The goal is an effective hole mass of 0.147 mₑ, within 0.030 mₑ, among 11 crystals of three elements. We calculate candidates one by one with PW91 in SIESTA. We relax the crystal structures with PBEsol before these calculations. Earlier calculations give the minimum direct gap for every candidate, as the following table shows.

| candidate | structure | minimum direct gap (eV) |
|---|---|---|
| Ga2CdTe4 | I-4 | 1.199 |
| Ag3SbS3 | R3c | 1.057 |
| Ti3SnO8 | R-3 | 1.884 |
| Lu3InN4 | C2/m | 1.345 |
| Cd4HgTe5 | R3m | 0.436 |
| Al5GaAs6 | P3m1 | 1.340 |
| KBiO2 | R-3m | 1.735 |
| Si4SnC5 | R3m | 2.676 |
| Si3GeSn2 | I-4m2 | 0.321 |
| KNaI2 | R-3m | 4.023 |
| Ge6Te5S | P1 | 0.584 |

Among crystals of three elements, a larger minimum direct gap mostly goes with a larger effective hole mass, according to earlier results. This guides which candidate we try.

The first candidate is Al5GaAs6, and its effective hole mass comes out as 0.253 mₑ. Since the value is too high, we try Ag3SbS3, which has a smaller minimum direct gap (1.057 eV). It gives 0.439 mₑ. Contrary to the rule of thumb, the value for Ag3SbS3 lies further off, so the minimum direct gap is not the whole story. We need a lower result, so we take Ge6Te5S, with a smaller minimum direct gap of 0.584 eV. The calculation gives 0.159 mₑ. This is the crystal we look for, and no further candidates are needed.